The task: find the biaxial strain in the (0001) plane at which GaInSeS (R3m) has a strain normal to the plane of −0.8 %, give or take 0.1 %. Calculations with PBE+D3, run in CP2K 2026.2, will answer it. In this tutorial, the only settings we can run are -1.6, -0.8, +0.8 and +1.6 %.

As a first run, we take −0.8 %. This gives 0.5 %.

So far the value is too high. Since a crystal that is stretched in a plane usually gets thinner across it, the next setting should lie on the side this points to, so we try +1.6 %. It gives −0.8 %.

That is within the tolerance of the target, so the search is finished.